**Search among crystals that contain strontium for a specified value of the elastic constant C44**

The task is to identify which of 13 crystals that contain strontium has an elastic constant C44 of 49.9 GPa within 2.0 GPa. Candidates are calculated one after another with SevenNet-l3i5+D3(BJ), using SevenNet.

Values of formation energy from earlier calculations are given below for all candidates.

| candidate | formation energy (eV/atom) |
|---|---|
| Sr3TaAl3Si2O14 (P321) | -3.125 |
| Sr2NF (R-3m) | -2.016 |
| Sr2SiCO6 (R32) | -2.521 |
| Sr2ScBiO6 (P4/mmm) | -2.443 |
| Na2Sr2CS (P-6) | -0.390 |
| BaSrSO (R3m) | -2.414 |
| Sr2ScNbO6 (P4/mmm) | -3.104 |
| SrZn3O4 (R-3m) | -1.626 |
| SrTe (rock salt) | -1.775 |
| Sr2ScTaO6 (P4/mmm) | -3.227 |
| Sr2I3Br (P3m1) | -2.091 |
| SrO (rock salt) | -2.867 |
| SrS (rock salt) | -2.311 |

The choice of the next candidate was guided by earlier results for crystals that contain strontium, according to which the elastic constant C44 mostly falls as the formation energy rises.

A first calculation is performed for Sr2ScBiO6 and yields an elastic constant C44 of 44.6 GPa.

With the result below the target, Sr2SiCO6 is selected next for its lower formation energy of -2.521 eV/atom. This yields 26.2 GPa.

Against the expected tendency, Sr2SiCO6 gives a value further from the target, so the formation energy cannot be the sole criterion. Further calculations are performed. A crystal with a lower formation energy is required because the result lies below the target. Sr2ScTaO6, with a formation energy of -3.227 eV/atom, is calculated next and gives 65.3 GPa.

From a linear estimate, a formation energy of about -2.949 eV/atom is expected to give the target. The calculation is therefore performed for SrO (-2.867 eV/atom), the closest remaining candidate, giving 50.7 GPa.

This crystal is thus the one sought, and no further candidates were calculated. In total, four runs were made.